## Locating the pressure at which Sr2InCu3O7 (Pmmm) attains a given mean nearest-neighbour distance

We sought the pressure at which the mean nearest-neighbour distance of Sr2InCu3O7 (Pmmm) reaches 2.0456 Å to within 0.0020 Å, using PBE calculations in the unnamed plane-wave code. Runs are available at 0, 2, 4 and 8 GPa and at no other settings.

The first calculation, at 0 GPa, gave 2.0539 Å. The current result was too high, and given that pressure usually brings the atoms closer together, the appropriate next setting was 2 GPa. This run returned 2.0452 Å.

With this value inside the tolerance, the search was concluded. Interpolating between the runs, exactly 2.0456 Å would be reached at about 1.91 GPa.